The task is to find the biaxial strain in the (001) plane at which the volume per atom of ZnCd2Hg3Te3S3 (Cm) reaches 28.46 Å³, within 0.03 Å³. We answer it with PBEsol calculations in the unnamed plane-wave code. Here the available settings are -1, -0.5, 0, +0.5 and +1 %, and results exist for no others.

We begin at -1 % and obtain 28.15 Å³. We know that stretching a crystal usually gives it more volume. With the value so far too low, this tells us to continue with -0.5 %, and that run yields 28.32 Å³.

A linear estimate based on the last two runs gives about -0.09 %. The nearest possible setting, 0 %, yields 28.48 Å³. This meets the target of 28.46 Å³ within the tolerance, which ends the search.